### Progress report: shear strain between [100] and [010] and the minimum direct gap of P4S5 (P2_1/m)

The question for P4S5 (P2_1/m) is at which shear strain between [100] and [010] its minimum direct gap reaches 3.817 eV, within 0.004 eV. I am answering it with PBE0@PBE calculations in GPAW 26.7.0. I did not relax the structures in this step. They come from an earlier relaxation with r2SCAN+D3(BJ). I can only run calculations at the following settings: 0, +1.8, +3.6 and +5.4 %.

My first calculation was at 0 %. The result is 3.895 eV. Since the first value, taken at one end of the available settings, was too high, the remaining candidates all lie on a single side. Next comes +3.6 %, and it gives 3.852 eV. From a straight line through the two most recent points, the target should be near +6.5 %. Running at +5.4 %, the closest available setting, gives 3.815 eV. Since this is within the tolerance, no further runs were needed.